# Finding the strain along [100] under uniaxial stress at which VBrCl (Cm) reaches a target transverse strain

The task is to tune the strain along [100] under uniaxial stress for VBrCl (Cm) until its transverse strain is 0.221 %, give or take 0.020 %. Each run is a PBE+D3(BJ) calculation in the unnamed code. The setting is limited to a fixed set. It can take -1, -0.5, +0.5 and +1 %, and nothing in between.

Starting at +0.5 % gives −0.102 %. The current result is too low. We know that a crystal that is stretched in one direction usually shrinks across it. So we move to −0.5 %. The result there is 0.107 %. Draw a straight line through the last two points. It hits the target near −1.05 %. The next run is at −1 % and gives 0.222 %. This meets the target of 0.221 %. The search took three runs.